Calculations with PBEsol in Quantum ESPRESSO were used to find the biaxial strain in the (0001) plane at which the volume per atom of ZnGeN2 (R-3m) came to 9.32 Å³, to within 0.04 Å³. Runs were available for -2.4, -1.2, 0, +1.2 and +2.4 %, and only for these.

The search began at 0 %, which gave 9.48 Å³. It is known that stretching a crystal usually gives it more volume. With the value too high, -2.4 % was chosen next and gave 9.13 Å³.

The straight line through the last two points crossed the target at about -1.1 %. At -1.2 %, the nearest setting, the result was 9.31 Å³. With this the target of 9.32 Å³ was met within the tolerance, and the search stopped.